To find the strain along [111] under uniaxial stress at which the uniaxial stress of SiO2 (Fd-3m) comes to 5.096 GPa, give or take 0.500 GPa, I did a series of PBE runs in VASP 6.6.1. I have -2.4, -1.2, +1.2 and +2.4 % to choose from when setting up runs, and nothing in between.

I started at -2.4 %, which gives -4.912 GPa. The result so far is too low. Since more stretching needs more tensile stress, I moved to +1.2 %, which gives 2.452 GPa. From a linear estimate over the last two runs, the target should be near +2.5 %. The nearest setting I can use is +2.4 %: 4.909 GPa. The target of 5.096 GPa is met within the tolerance, and the search stops.